### Search among crystals of space group F-43m for a target band gap

Which of 11 crystals of space group F-43m has a band gap of 6.5 eV, within 0.2 eV? Candidates are run in turn with r2SCAN+rVV10 in the unnamed plane-wave code. Candidates and their known mean atomic masses:

| candidate | mean atomic mass (u) |
|---|---|
| BeSO4 | 17.51 |
| ZrNi5 | 64.11 |
| TiAlCuRh | 60.33 |
| TiGeO4 | 30.75 |
| TiAlNiCu | 49.27 |
| LiCoIrSi | 71.54 |
| TiZn4SiO8 | 33.25 |
| BaSrZrSnO6 | 53.09 |
| ZnSO4 | 26.91 |
| GeSn14C | 109.16 |
| TiNi4SiO8 | 31.34 |

The choice of candidates follows a trend seen earlier for crystals of space group F-43m. Where the mean atomic mass is higher, the band gap is mostly smaller. The first candidate is ZrNi5. Its band gap comes out as 0.0 eV. This is too low, so a crystal with a lower mean atomic mass is next: BeSO4, with 17.51 u. It gives 6.6 eV. BeSO4 meets the target with 6.6 eV, after two runs.